### Determination of the biaxial strain in the (100) plane at which W2Mo2SeS7 (Cm) attains a target band gap

The question addressed was at which biaxial strain in the (100) plane the band gap of W2Mo2SeS7 (Cm) attains 0.72 eV, within 0.02 eV. It was answered by PBE+D3(BJ) calculations performed with the unnamed code. Only the settings -2.4, -1.2, 0, +1.2 and +2.4 % can be used for the runs.

At 0 %, a value of 0.79 eV was obtained in the first run.

With the value above the target and only one run available, a second point was required. At +1.2 %, 0.76 eV was obtained.

Drawing a straight line through the last two points yields about +2.8 % for the target. The next run was therefore performed at +2.4 %, giving 0.65 eV.

No setting is found that meets the tolerance. The results for the neighbouring settings +1.2 % and +2.4 % enclose the target of 0.72 eV without reaching it closely enough. The best result, 0.76 eV, is recorded for +1.2 %. Linear interpolation gives about +1.6 % as the point where the target would be met.